The thickness of a film with (0001) faces is adjusted until the band gap of SiO2 (P3_121) lies within 0.008 eV of 6.270 eV. Each run uses PBE0@PBE as implemented in GPAW. The structures were not relaxed at the level used here. They were relaxed beforehand with PBE. Only the settings 7.4, 9.2, 11 and 12.9 Å are accessible in the calculations.

A first calculation is made at 7.4 Å. It yields 6.179 eV.

The first run was made at an extreme setting. Its result was too low. This left only the settings on one side as candidates. The next choice was 9.2 Å, which gave 6.271 eV.

The target was 6.270 eV, and this result lies within the tolerance. The search therefore ends.